This search aims to identify, among 12 crystals that contain tellurium, one whose mean nearest-neighbour distance equals 2.5970 Å within 0.0200 Å. The mean nearest-neighbour distance of each candidate is computed individually with PBEsol in VASP. Values of mean atomic mass, already available for each candidate, are as follows.

```
candidate          mean atomic mass (u)
PtTe2 (Pa-3)                        150
AgAuTe (Fddd)                       144
Zn6TeSe3S2 (P2)                      68
Hg4TeSeS2 (P1)                      134
GePb4Te4Se (R3m)                    149
Zn5Te2Se3 (Imm2)                     82
ZnNiTe2 (P-3m1)                      95
LiScTeSe (R3m)                       65
Ge5Te2Se2S (Imm2)                    81
Mn2SiTeO7 (Cm)                       34
VSbTe2Se2 (P2/m)                     98
Bi3SbTe3S3 (Cm)                     123
```

Earlier results for crystals that contain tellurium show that those with a higher mean atomic mass mostly have a larger mean nearest-neighbour distance. This guides the choice of candidates.

For Zn5Te2Se3, the first candidate, the result is 2.4752 Å. To bring the result up, a candidate with a higher mean atomic mass is needed. The next calculation is for VSbTe2Se2, with a mean atomic mass of 98 u, and gives 2.5938 Å. The result matches the target of 2.5970 Å within the tolerance, so this crystal is the one sought, found after two runs.